Adjusting the strain along [0001] under uniaxial stress to give ScAlInN3 (P3m1) a chosen density

The question here is at which strain along [0001] under uniaxial stress the density of ScAlInN3 (P3m1) reaches 6.028 g/cm³, within 0.008 g/cm³. Calculations with LDA in VASP answer it. Keep in mind that we can only run the calculations at 0, +1, +2 and +3 %, so the answer has to be one of those settings.

Starting at +1 %, the value is 6.013 g/cm³. The current result is too low, and stretching a crystal usually lowers its density. Putting those two together, the next setting to try was 0 %. It gave 6.051 g/cm³. Neither 0 % nor +1 % gives a value within the tolerance, although the target of 6.028 g/cm³ lies between their results and they are adjacent settings. The closest is +1 %, with 6.013 g/cm³. A linear estimate places the target at about +0.6 %.